# Locating the biaxial strain in the (0001) plane that gives WMo3TeS7 (P3m1) a chosen volume per atom

Target: a volume per atom of 18.378 Å³ for WMo3TeS7 (P3m1), within 0.060 Å³. The setting varied is biaxial strain in the (0001) plane, and each run uses PBE+D3(BJ) in VASP. Only the following settings can be calculated: -2, -1, 0, +1 and +2 %.

At 0 %, the first result is 18.061 Å³. The value so far is too low. Since stretching a crystal usually gives it more volume, the next setting is +1 %, which gives 18.358 Å³. That meets the target of 18.378 Å³ within the tolerance, and the search stops after two runs.